# Which of the point defects in crystals that contain silicon has the wanted gap between filled and empty levels

Which of 14 point defects in crystals that contain silicon has a gap between filled and empty levels of 2.37 eV, within 0.10 eV? The gap between filled and empty levels is calculated for one candidate at a time, with HISS in the unnamed plane-wave code. Earlier calculations give the distance to the site's neighbours of each candidate. The table lists them.

\begin{tabular}{lrrr}
\hline
candidate & crystal structure & defect & mean distance to neighbours (Å) \\
\hline
SiSn6O8 & F-43m & 16.7\% Ge & 1.853 \\
Mg2SiO4 & P-3m1 & Bi-doped, cell of 42 atoms & 2.065 \\
HfSiO4 & I4\_1/amd & 25\% V & 2.105 \\
CaSiO3 & cubic perovskite & Bi-doped, cell of 40 atoms & 2.028 \\
Si & Cmcm & Mo-doped, cell of 36 atoms & 2.457 \\
CdSiSnO5 & C2/c & In-doped, cell of 32 atoms & 1.998 \\
Ag2HgSiSe2S2 & C2 & O-doped, cell of 32 atoms & 1.575 \\
Ag2SiTe3 & Cmc2\_1 & Au-doped, cell of 36 atoms & 2.749 \\
TiFe4Si3 & P4/mmm & Sn-doped, cell of 32 atoms & 2.440 \\
CuAgHgSiSe4 & I-4 & Bi-doped, cell of 32 atoms & 2.832 \\
Y2Si2O7 & P2\_1/m & Sb-doped, cell of 44 atoms & 1.932 \\
SiO2 & I-42d & Br-doped, cell of 24 atoms & 2.395 \\
BeAg2SiS4 & I-4 & Sn-doped, cell of 40 atoms & 2.375 \\
WSi2 & P6\_222 & 2.78\% Sn & 2.683 \\
\hline
\end{tabular}

Among point defects in crystals that contain silicon, earlier results link distance to the site's neighbours and gap between filled and empty levels. A larger distance to the site's neighbours mostly means a smaller gap between filled and empty levels. We pick candidates on that basis. Sn-doped TiFe4Si3 is calculated first. Its gap between filled and empty levels is 1.62 eV. The value is too low. A smaller distance to the site's neighbours should help, so we try HfSiO4 with 25% V (2.105 Å). It gives 4.26 eV. A linear estimate from the last two results gives a distance to the site's neighbours of about 2.345 Å. The closest remaining candidate is Sn-doped BeAg2SiS4 (2.375 Å). Its result is 3.61 eV. Too high. Next is Br-doped SiO2, whose distance to the site's neighbours is larger (2.395 Å). The result is 2.34 eV. This crystal matches the target. The search ends.